### Search over thickness of a film with (110) faces for a prescribed work function of CdAg (CsCl type)

The question is at which thickness of a film with (110) faces the work function of CdAg (CsCl type) equals 4.490 eV, to within 0.020 eV. It is answered by r2SCAN calculations carried out in GPAW 26.7.0. Runs are available only at the following settings: 4.7, 7, 9.4 and 11.7 Å.

The initial calculation at 4.7 Å yields 4.113 eV.

First run: boundary setting, value too low. Consequently only one direction is open. The next run, with 7 Å, returns 4.351 eV.

Direction correct, step insufficient. Next run at 11.7 Å: 4.479 eV.

This is within the tolerance, and the search ends.